### Which of the crystals that contain tin has the wanted elastic constant C13

Among 9 crystals that contain tin, we look for an elastic constant C13 of 46.6 GPa, within 3.0 GPa. Calculations with PBE in SIESTA 5.4.2 handle one candidate at a time.

Each candidate's volume per atom is already known from past calculations. The table gathers them in one place.

```
candidate   structure  volume per atom (Å³)
Ni2CuSn         P-6m2                  15.6
BaSnS2           R-3m                  29.6
NaSnP          P6_3mc                  26.4
ZnSnTeSe         P3m1                  32.7
Mg4GeSn        P4/mmm                  24.4
HfSi2SnO8       I-4m2                  11.2
V2GeSn           P3m1                  19.8
NiCu2AuSn4       P3m1                  19.8
CuSnP2          I-42d                  22.0
```

For crystals that contain tin, the volume per atom and the elastic constant C13 tend to move in opposite directions. Earlier results show that a larger volume per atom mostly means a lower elastic constant C13. The search follows that hint. The first candidate is V2GeSn. Its elastic constant C13 comes out at 69.7 GPa. This is above the target. A candidate with a larger volume per atom should help, and Mg4GeSn has one, at 24.4 Å³. Its result is 26.6 GPa. The last two results define a straight line. It reaches the target at a volume per atom of roughly 22.3 Å³. CuSnP2, at 22.0 Å³, is the nearest candidate left, and it gives 60.6 GPa. The search ends here without a match. Judging by the results so far and the rule that guided the search, the wanted crystal should have a volume per atom between 22.0 Å³ and 24.4 Å³. None of the untried candidates falls in that range. The closest result came from CuSnP2, with 60.6 GPa.